**Selection by minimum direct gap from crystals that contain zirconium**

The search covers 15 crystals that contain zirconium. Minimum direct gap is calculated successively with GLLB-SC in GPAW 26.7.0 until a value within 0.100 eV of 10.054 eV is found. All structures had been relaxed beforehand using r2SCAN+D3(BJ).

Mean atomic mass is already known for each candidate:

```
candidate           mean atomic mass (u)
ZrHf4Se10 (C2/m)                  106.33
ZrPtS4 (P2/m)                      69.09
ZrGeTe4 (Cmc2_1)                  112.38
ZrF4 (Ccce)                        33.44
ZrHf4Se10 (P-3m1)                 106.33
ZrSn3Se4S4 (P-3m1)                 74.29
ZrS2 (CdI2 type)                   51.78
ZrBrN (Pmmn)                       61.71
ZrSeS (C2/m)                       67.42
ZrSn2Se3S3 (Cm)                    73.53
Zr3Se2S4 (P-1)                     62.21
ZrHfSe3S (Cm)                      89.78
ZrS3 (P2_1/m)                      46.85
ZrHfTiS6 (R3)                      56.66
ZrBr4 (P2/c)                       82.17
```

Trend used for selection, valid for crystals that contain zirconium: a higher mean atomic mass usually goes with a smaller minimum direct gap, according to earlier results.

Candidate 1: ZrS2, result 2.682 eV.

Since the value is below the target, ZrF4 is chosen for its lower mean atomic mass (33.44 u). Result: 10.115 eV.

This crystal is the one that was looked for.